## Choosing among films with (010) faces to match a set ionisation energy

We want to find, among 11 films with (010) faces, one with an ionisation energy of 4.09 eV, give or take 0.10 eV. Candidates are calculated one after another with AM05 in SIESTA. The geometries used here come from an earlier relaxation with PBE.

Earlier calculations provide the band gap for every candidate, shown here.

\begin{tabular}{lrrr}
\hline
candidate & crystal structure & film & band gap (eV) \\
\hline
La2YSc2InN6(010) & – & 7 Å, La at the surface & 0.321 \\
AlGaIn2N4(010) & Cm & 5.0 Å & 0.639 \\
Sc2AlIn2N5(010) & Imm2 & 6.9 Å & 0.901 \\
GaAl3N4(010) & Cm & 7.9 Å & 2.458 \\
HfO2(010) & P2\_1/c & 7.8 Å & 2.343 \\
Y3Sc2InN6(010) & – & 7 Å, Y at the surface & 0.673 \\
Li2PdO2(010) & Immm & 7.6 Å & 0.736 \\
Ba2LaNbO6(010) & C2/m & 6.1 Å & 2.802 \\
Ga3AlAs4(010) & Cm & 10.2 Å & 0.891 \\
GaInAsP(010) & Pmc2\_1 & 7.2 Å & 1.167 \\
NaAlO2(010) & Pna2\_1 & 7.1 Å & 3.064 \\
\hline
\end{tabular}

Among films with (010) faces, a larger band gap has mostly gone with a higher ionisation energy in earlier results. We use this to choose the next candidate.

We start with Ga3AlAs4(010), which gives 4.91 eV.

Since the value is too high, a crystal with a smaller band gap comes next. That is La2YSc2InN6(010), at 0.321 eV, and it yields 1.55 eV.

From a straight line through the last two results, the band gap we want is about 0.752 eV. The nearest remaining candidate is Li2PdO2(010) (0.736 eV), giving 4.07 eV.

This is the crystal we were looking for, so the search ends here.